# Screening crystals that contain bismuth for a chosen value of the band gap

Which of 12 crystals that contain bismuth has a band gap of 1.97 eV, to within 0.10 eV? We calculate the band gap with HSEsol in the unnamed plane-wave code, one candidate at a time. We take the structures as relaxed with r2SCAN, a separate method from the one behind the tabulated values. For each candidate the mean atomic mass is known in advance, as shown in the following table.

```
candidate	mean atomic mass (u)
KZr2BiO6 (Fm-3m)	53
AlInBiAs (R3m)	106
In3Bi2P (P3m1)	132
LaNiBi (half-Heusler)	136
LiTiSnBiO6 (R3)	48
AlBiO3 (I4/mcm)	57
KSn2BiO6 (Fm-3m)	58
LiBiO3 (R-3)	53
KNb2BiO6 (Fm-3m)	53
GaIn2Bi3 (I-4m2)	154
KHf2BiO6 (Fm-3m)	70
InSnBi (I4mm)	148
```

We choose with a rule drawn from earlier results for crystals that contain bismuth: a higher mean atomic mass mostly means a smaller band gap.

For the first candidate, AlBiO3, the calculation gives 2.55 eV.

To bring the value down, we pick KHf2BiO6, whose mean atomic mass of 70 u is higher. This yields 2.01 eV.

The search is therefore over: this crystal meets the requirement.